Among 14 films that contain arsenic, we search for one whose surface energy is 0.599 J/m² within 0.010 J/m². The candidates are calculated one by one with SevenNet-l3i5+D3(BJ), using SevenNet. The table below gives the mean nearest-neighbour distance for each candidate, taken from earlier calculations.

```
candidate           crystal structure    film  mean nearest-neighbour distance (Å)
In2AsP(11-20)                     R3m   8.6 Å                                2.573
Al2In3As3P2(11-20)                R3m   8.3 Å                                2.469
Ga3InAs4(010)                      Cm   4.1 Å                                2.432
GaInSbAs(100)                    Pmm2  10.9 Å                                2.586
CdAs2O6(11-20)                  P-31m   7.3 Å                                1.850
GaInAsP(100)                   Pmn2_1   8.3 Å                                2.420
MgSiAs2(110)                    I-42d  10.5 Å                                2.396
GaAs(110)                 zinc blende   8.0 Å                                2.439
BaCd2As2(10-11)                 P-3m1   6.9 Å                                2.776
Ca2As(100)                     I4/mmm   4.6 Å                                2.920
AlIn2SbAs2(100)                  Imm2   6.4 Å                                2.602
CdAs(001)                        Pbca   8.2 Å                                2.563
AlIn2AsP2(010)                     Cm   4.1 Å                                2.410
In3SbAs2(11-20)                  P3m1   8.8 Å                                2.689
```

In films that contain arsenic, as earlier results show, the surface energy mostly decreases as the mean nearest-neighbour distance becomes larger. This served as our guide in the search. The search begins with Ca2As(100). Its surface energy is 0.415 J/m². To bring the value up, we take In3SbAs2(11-20), which has a smaller mean nearest-neighbour distance (2.689 Å). This gives 0.521 J/m². A straight-line estimate through the latest two results gives a mean nearest-neighbour distance of about 2.519 Å. Of the candidates not yet calculated, CdAs(001) lies nearest, at 2.563 Å, and yields 0.597 J/m². This crystal therefore meets the requirement, which completes the search after three runs.